Wanted is the biaxial strain in the (0001) plane at which the in-plane stress of Si7SnC8 (P3m1) comes to 5.094 GPa, give or take 1.000 GPa. The answer comes from calculations with GFN1-xTB in tblite 0.8.0. The available settings are limited to -2.4, -1.2, +1.2 and +2.4 %.

The search starts at −2.4 %. The result is −12.837 GPa. So far the value is too low. It is known that more stretching needs more tensile stress. This points to −1.2 % as the next setting. The result is −6.164 GPa. A linear estimate from the last two runs puts the target at about +0.8 %. The closest setting on offer is +1.2 %. It gives 5.646 GPa. The result is close enough to the target. No further runs are needed.